# Crystals of space group R-3m that contain rhodium: search by Fermi velocity

Target: a Fermi velocity of 4.40 ×10⁵ m/s ± 0.08 ×10⁵ m/s, among 12 crystals of space group R-3m that contain rhodium. Each Fermi velocity is calculated individually with PBE in FLEUR. The crystal structures were relaxed beforehand with PBEsol. For all candidates, the mean atomic mass is known in advance:

```
candidate  mean atomic mass (u)
NaRhO2                       39
TiRh                         75
AlCo2Rh                      62
NiRh                         81
Co2RhIr                     103
RhRu                        102
CuRh                         83
Co2PtRh                     104
CoRh                         81
PtRh                        149
Co2RhRu                      80
Co2NiRh                      70
```

Among crystals of space group R-3m that contain rhodium, a higher mean atomic mass has mostly gone with a higher Fermi velocity in earlier results. The search uses this to pick candidates. The search begins with CuRh, whose Fermi velocity is 3.43 ×10⁵ m/s. Too low. The next candidate, Co2PtRh, has a higher mean atomic mass of 104 u and gives 3.37 ×10⁵ m/s. This runs against the rule of thumb. The result for Co2PtRh lies further from the target, so the mean atomic mass does not tell the whole story. Since the value is too low, we choose PtRh, whose mean atomic mass is higher at 149 u. The result is 4.35 ×10⁵ m/s. With this result, the sought crystal is found and the search is complete.